Goal: the pressure at which Pt (fcc) has a Fermi velocity of 4.51 ×10⁵ m/s, within 0.01 ×10⁵ m/s. Calculations with LDA in GPAW. The settings are limited to 0, 2.5, 5 and 10 GPa.

First run at 0 GPa: 4.41 ×10⁵ m/s. Too low at the first run, which used the outermost setting. The next run therefore uses 2.5 GPa and gives 4.46 ×10⁵ m/s. The last two points, joined by a straight line, give about 5.0 GPa. Closest available is 5 GPa, giving 4.51 ×10⁵ m/s. This lies within tolerance. No further runs are needed.

Below is every run from this text, in run order.

\begin{tabular}{lr}
\hline
pressure (GPa) & mean Fermi velocity (×10⁵ m/s) \\
\hline
0 & 4.41 \\
2.5 & 4.46 \\
5 & 4.51 \\
\hline
\end{tabular}